The mean nearest-neighbour distance we want: a search through crystals that contain nitrogen

I search 15 crystals that contain nitrogen for a mean nearest-neighbour distance of 2.245 Å, within 0.020 Å. Each candidate gets its own PET-OMAD-S calculation in UPET 0.3.1.

The mean atomic mass is known for all candidates, as listed below.

```
candidate	structure	mean atomic mass (u)
Hf4Ti3N7	C2/m	68.3
AlGa3InN5	R3m	42.1
Nb3B3N8	P-6	30.2
Y6AlInN8	P-42m	49.2
YSc2InN4	I4/mmm	43.7
Hf3Si3N8	R-3m	52.3
YSc4In2N7	R3m	42.6
YAl5N6	P4/mmm	25.7
Si2GeN4	Imma	26.4
NbAlN2	P3m1	37.0
CaMg2N2	P-3m1	23.3
ScHf3N4	Pm-3m	79.6
B2PN	R-3m	16.7
Ti2Nb2CN3	Pmmm	41.9
Zr2PN	P4/mmm	56.9
```

For crystals that contain nitrogen, earlier results show the mean atomic mass and the mean nearest-neighbour distance mostly rising together. I use this to pick the next candidate.

My first calculation is for NbAlN2 and gives 1.931 Å.

The result falls short, so a crystal with a higher mean atomic mass comes next. For Hf4Ti3N7 (68.3 u) I get 2.155 Å.

Since the result lies below the target, I pick ScHf3N4, whose mean atomic mass is higher at 79.6 u. It gives 2.242 Å.

This lies within the tolerance, so the search ends with this crystal after three runs.